The aim is to find the biaxial strain in the (0001) plane for which Li2Fe3TeO8 (P6_3mc) has a mean nearest-neighbour distance of 1.975 Å, with a tolerance of 0.001 Å. Each run is a calculation with PBE in VASP. Results can be looked up for the settings 0, +1.5, +3 and +4.5 %, but not for any intermediate setting.

Starting at 0 %, we obtain 1.965 Å.

At this point the result is too low. It is known that stretching a crystal usually moves its atoms apart. The search therefore continues with +1.5 %, and the value becomes 1.975 Å.

This is within the tolerance, so the search stops here.